**Screening of crystals that contain gallium for minimum direct gap**

Which of 15 crystals that contain gallium has a minimum direct gap of 1.2 eV, within 0.1 eV? The minimum direct gap is calculated for one candidate at a time with r2SCAN+rVV10 in VASP. The volume per atom of each candidate, known from earlier calculations, is listed below.

```
candidate   structure  volume per atom (Å³)
AlGa5N6            R3                11.191
GaAlP2           P3m1                20.246
Ga3Sb2P          Imm2                25.416
GaIn3P4         P-43m                24.040
Ga2SeS          P-6m2                23.095
Sc5GaN6         P-62m                13.012
GaBP2           P-4m2                15.552
Al2GaAs3         P3m1                22.686
GaIn3Se3S        P3m1                27.411
TaGaC2         P6_3mc                13.273
GaAs         wurtzite                22.538
GaAlSb2          P3m1                28.945
GaBAsN           Amm2                16.345
Ga2AsP         Pmn2_1                21.270
GaIn4As3P2       Imm2                25.933
```

The choice is guided by earlier results for crystals that contain gallium, in which the minimum direct gap is mostly smaller where the volume per atom is larger.

The first calculation, of GaAlSb2, yields 0.5 eV.

Since the value is too low, Al2GaAs3 follows, with its smaller volume per atom of 22.686 Å³. The result is 1.6 eV.

From the last two results, a linear estimate gives a volume per atom of about 24.962 Å³. The closest candidate left is Ga3Sb2P (25.416 Å³), which gives 0.5 eV.

The last two results, joined by a straight line, point to a volume per atom near 23.679 Å³. Among those left, GaIn3P4 at 24.040 Å³ is closest, and it gives 1.3 eV.

This crystal is therefore the one sought, and the search ends.